The aim was to find which of 13 crystals that contain niobium had a formation energy of -1.6901 eV/atom, within 0.1000 eV/atom. The formation energy was calculated with PBEsol in CP2K for one candidate at a time. For each candidate, the mean nearest-neighbour distance obtained in earlier calculations is listed in the table that follows.

| candidate | mean nearest-neighbour distance (Å) |
|---|---|
| KSrNbBiO6 (F-43m) | 2.20 |
| NbWMo2 (F-43m) | 2.75 |
| Ca2Nb2O7 (Cmc2_1) | 1.99 |
| LaNbPb2O6 (P4/mmm) | 2.26 |
| YNbO4 (P-4m2) | 2.10 |
| Hf3Nb2Se10 (I4/mmm) | 2.77 |
| Ba3SrTaNbO9 (P3m1) | 2.17 |
| Zr2TaNbN4 (P-6m2) | 2.21 |
| YNbO4 (I4_1/a) | 1.95 |
| NbTe4 (P4/mcc) | 2.90 |
| ScNbSi4 (I4/mmm) | 2.60 |
| Sr2NbSnO6 (I4/m) | 2.14 |
| Ta5NbRu6 (C2/m) | 2.69 |

Earlier work on crystals that contain niobium had shown a general tendency for a larger mean nearest-neighbour distance to accompany a higher formation energy, and the search followed this tendency. ScNbSi4 was calculated first, and its formation energy was found to be -0.2250 eV/atom. To lower the result, a candidate with a smaller mean nearest-neighbour distance was selected, namely Zr2TaNbN4 (2.21 Å). It gave -1.6864 eV/atom. This result identified the crystal that had been sought, after two runs.